Which of 12 crystals of space group P4/mmm has a Young's modulus of 292.45 GPa (tolerance 5.00 GPa)? Candidates are evaluated sequentially with MACE-MPA-0+D3(BJ) in MACE. From earlier calculations, the candidates have the following volumes per atom:

```
candidate   volume per atom (Å³)
BaSr2Hf3O9                  14.2
CsPbBr2Cl                   40.1
KLaHfSnO6                   13.7
CaZrAl2O6                    9.8
BaZrAl2O6                   10.6
NaLaTi2O6                   11.7
BaTi2SnO6                   12.5
SrCaHf2O6                   13.8
BaSrHfTiO6                  13.4
SrZrAl2O6                   10.1
ZrAl2PbO6                   10.3
Ba2YTaO6                    15.4
```

The selection is guided by earlier results for crystals of space group P4/mmm: in these, the Young's modulus mostly falls as the volume per atom rises. For CaZrAl2O6, the first candidate, the calculated Young's modulus is 335.74 GPa. This is above the target, so the next candidate has a larger volume per atom: BaSr2Hf3O9, with a volume per atom of 14.2 Å³. It gives 252.73 GPa. The last value lies below the target. Moving to a smaller volume per atom, SrZrAl2O6 (10.1 Å³) is calculated, and 326.59 GPa is obtained. A straight line through the last two results places the target at a volume per atom of about 12.0 Å³. The closest remaining candidate is NaLaTi2O6 (11.7 Å³), which gives 252.55 GPa. The result is too low. Next is a crystal with a smaller volume per atom: ZrAl2PbO6, with 10.3 Å³. It gives 295.23 GPa. As this result lies within tolerance of the target value, this crystal is the one sought.